Target: a mean nearest-neighbour distance of 2.7970 Å within 0.0009 Å for CdTe (zinc blende). Variable: biaxial strain in the (110) plane. Calculations: PBEsol, Quantum ESPRESSO 7.5. Only the settings -1.5, -1, -0.5 and 0 % are available for calculation.

The first run is at −0.5 % and gives 2.8089 Å.
It is known that stretching a crystal usually moves its atoms apart. With the value too high, the search moves to −1 %, which gives 2.8026 Å.
The last two runs, joined by a straight line, put the target near −1.44 %. Run at −1.5 %, the closest available: 2.7967 Å.
The result lies within the tolerance around the target 2.7970 Å. The search stops after three runs.